The target is a maximum zone-centre phonon frequency without LO shift of 252.42 cm⁻¹, within 20.00 cm⁻¹. There are 13 crystals that contain antimony to choose from. Each is calculated in turn with PET-OMat-S in UPET 0.3.1. We start from known values of the mean nearest-neighbour distance. Earlier calculations give them for all candidates, as listed below.

```
candidate    structure  mean nearest-neighbour distance (Å)
GaIn2Sb3         I-4m2                               2.7939
Au3PdSb           P2/m                               2.7558
Al2Ga3Sb3N2         Cm                               2.1930
FeCo6Sb         P4/mmm                               2.4866
AlB3Sb4           Amm2                               2.3504
Ga5InSb5N         Pmm2                               2.5702
InB2Sb3           P3m1                               2.4118
In4Sb3P           Amm2                               2.7333
CuAgSb2          P-3m1                               2.7476
TaSbO5            I4mm                               1.9142
Bi2SbCl           R-3m                               3.1018
AlGa5SbP5         P3m1                               2.4070
Mn2FeCuSb2         R3m                               2.5419
```

Earlier results for crystals that contain antimony show a trend. Those with a larger mean nearest-neighbour distance mostly have a lower maximum zone-centre phonon frequency without LO shift. We use this to guide the choice.

For Au3PdSb, the first candidate, the calculated maximum zone-centre phonon frequency without LO shift is 163.49 cm⁻¹.

Since the value is too low, we move to a smaller mean nearest-neighbour distance. The candidate is Ga5InSb5N (2.5702 Å), which gives 310.69 cm⁻¹.

A straight line through the last two results puts the target at a mean nearest-neighbour distance of about 2.6437 Å. Of the candidates left, In4Sb3P comes nearest, with 2.7333 Å. It gives 261.24 cm⁻¹.

This matches the target of 252.42 cm⁻¹. The search stops with this crystal.